### Searching crystals that contain aluminium for a given minimum optical phonon frequency

Among 14 crystals that contain aluminium, we look for one with a minimum optical phonon frequency within 5.00 cm⁻¹ of 79.62 cm⁻¹. Calculations with PBEsol in the unnamed plane-wave code are run for one candidate at a time.

From earlier calculations we know the bulk modulus of each candidate. These values are collected below.

```
candidate    structure  bulk modulus (GPa)
Zr3HfAl2C2        P3m1                 135
Al3Ni2Ag        P4/mmm                 144
AlGaSbAs          Pmm2                  60
TiAl2Rh         P4/mmm                 157
AlWCN             P3m1                 221
Al6Cu3PtRu2     P4/mmm                 167
Al2Ga4P3N3          Pm                 114
Al3Sb2As          P3m1                  58
TiAlWC           P-6m2                 187
Al2In2BiP3        Amm2                  62
AlGaInSb3           Cm                  49
AlNiPt            I4mm                 207
VAlN2            P-4m2                 177
AlGa4InP6           R3                  81
```

For crystals that contain aluminium, earlier results show that bulk modulus and minimum optical phonon frequency mostly rise together: a higher bulk modulus usually means a higher minimum optical phonon frequency. The choice follows from this. The first candidate is AlGaSbAs, with a minimum optical phonon frequency of 64.26 cm⁻¹. The value falls short of the target, which points to a crystal with a higher bulk modulus. AlGa4InP6 has 81 GPa, and its calculation gives 68.54 cm⁻¹. The linear estimate from the last two results is a bulk modulus of about 135 GPa. Of the crystals left, Zr3HfAl2C2, at 135 GPa, is nearest, and it gives 63.25 cm⁻¹. Contrary to expectation, the result for Zr3HfAl2C2 lies further from the target. The bulk modulus is only a rough guide, and we continue. To bring the value up, we pick a crystal whose bulk modulus is higher: Al3Ni2Ag, at 144 GPa. The result is 80.17 cm⁻¹. This is the crystal we were looking for, so the search ends here.